## Pressure needed for a target lattice parameter a in CoPd (R-3m)

At which pressure does CoPd (R-3m) have a lattice parameter a of 2.6241 Å, within 0.0010 Å? To be answered by PBEsol calculations in SIESTA 5.4.2. Runs are available only at 0, 1.5, 3, 4.5 and 6 GPa.

At 0 GPa: 2.6358 Å.
Because pressure usually shortens the lattice parameters, a value that is too high calls for a step toward 1.5 GPa. Run at 1.5 GPa: 2.6294 Å.
A line through the last two results gives about 2.7 GPa. Nearest setting is 3 GPa, result 2.6239 Å.
This is within the tolerance around the target of 2.6241 Å, so the search ends here after three runs.